**A target refractive index among crystals of two elements**

I look for a refractive index of 2.096, within 0.060, among 13 crystals of two elements. The calculations are done with r2SCAN in the unnamed code, one crystal at a time.

The table below lists the minimum direct gap of every candidate, taken from earlier calculations.

<table>
<tr><th>candidate</th><th>structure</th><th>minimum direct gap (eV)</th></tr>
<tr><td>In2O3</td><td>Ia-3</td><td>1.7</td></tr>
<tr><td>BeS</td><td>zinc blende</td><td>6.2</td></tr>
<tr><td>GaP</td><td>wurtzite</td><td>1.7</td></tr>
<tr><td>PbF3</td><td>Fm-3m</td><td>3.0</td></tr>
<tr><td>ZnS</td><td>zinc blende</td><td>2.7</td></tr>
<tr><td>TiO2</td><td>I4_1/amd</td><td>2.9</td></tr>
<tr><td>RbBr</td><td>rock salt</td><td>4.9</td></tr>
<tr><td>InSe</td><td>Pnnm</td><td>1.7</td></tr>
<tr><td>GaS</td><td>Pnnm</td><td>2.4</td></tr>
<tr><td>Al2O3</td><td>C2/m</td><td>5.9</td></tr>
<tr><td>CN</td><td>Pnnm</td><td>5.0</td></tr>
<tr><td>KCl</td><td>rock salt</td><td>5.8</td></tr>
<tr><td>AgCl</td><td>rock salt</td><td>3.6</td></tr>
</table>

Among crystals of two elements, a larger minimum direct gap has mostly gone with a lower refractive index in earlier results, so I let that steer the search.

Starting with PbF3, I get 1.637.

The value falls short, so I look for a smaller minimum direct gap and pick In2O3, at 1.7 eV. Its result is 2.079.

That is within the tolerance, so this is the crystal I was looking for.